Finding the pressure that gives VMoN2 (P4/mmm) the volume per atom we want

I searched for the pressure at which the volume per atom of VMoN2 (P4/mmm) is 8.797 Å³, give or take 0.020 Å³, using PBEsol in VASP 6.6.1. For the setting itself, the options are limited to 0, 5, 10, 15 and 20 GPa.

At 0 GPa, the first result was 9.248 Å³. With the current value too high, and given that pressure lowers the volume per atom, the sensible next step was 5 GPa. It produced 9.122 Å³.

The last two runs, joined by a straight line, point to roughly 17.9 GPa. I used 20 GPa, the closest available, and it gave 8.788 Å³. With that, the target of 8.797 Å³ is met within the tolerance, and the search is done.